## Tuning the in-plane stress of TiNbAl2Co4 (P-4m2) by biaxial strain in the (001) plane

Which biaxial strain in the (001) plane gives TiNbAl2Co4 (P-4m2) an in-plane stress of -1.6 GPa, to within 0.3 GPa? Calculations with PET-OMat-S in UPET 0.3.1 are used to find out. Consider only -1, -0.5, +0.5 and +1 %, since runs at any other setting are not possible here.

The run at +1 % returns 2.8 GPa. With the value too high, the next setting is chosen on the side indicated by the fact that more stretching needs more tensile stress. This is +0.5 %, and the result is 1.5 GPa. From the last two runs, a linear estimate gives -0.69 %. The run at the nearest setting, -0.5 %, yields -1.5 GPa. The tolerance is satisfied, and the search is complete.